Target: a maximum zone-centre phonon frequency without LO shift of 158.14 cm⁻¹, within 5.00 cm⁻¹. Candidates: 12 crystals of space group P4/mmm that contain copper. Method: PBEsol in VASP 6.6.1, one candidate per run.

From earlier calculations, the mean nearest-neighbour distance is known for each candidate. The values are:

```
candidate  mean nearest-neighbour distance (Å)
Y3Zn2Cu                                 3.0055
GaCuS2                                  2.4548
CuIr2W                                  2.6458
InCu2Au                                 2.7216
CuAu                                    2.6716
CuMo                                    2.5628
LiCuCl2                                 2.7369
Al3Cu                                   2.6341
K2CuBr4                                 2.6802
AlCu3                                   2.5649
TaAl5CuW                                2.6633
Nb2CuRu                                 2.7064
```

Among crystals of space group P4/mmm that contain copper, a larger mean nearest-neighbour distance has mostly gone with a lower maximum zone-centre phonon frequency without LO shift in earlier results. The search uses this as a guide.

For Al3Cu, the first candidate, the maximum zone-centre phonon frequency without LO shift is 289.01 cm⁻¹. The result exceeds the target. Next comes Y3Zn2Cu, whose mean nearest-neighbour distance is larger at 3.0055 Å. Result: 155.76 cm⁻¹. This crystal is the one sought, and the search stops after two runs.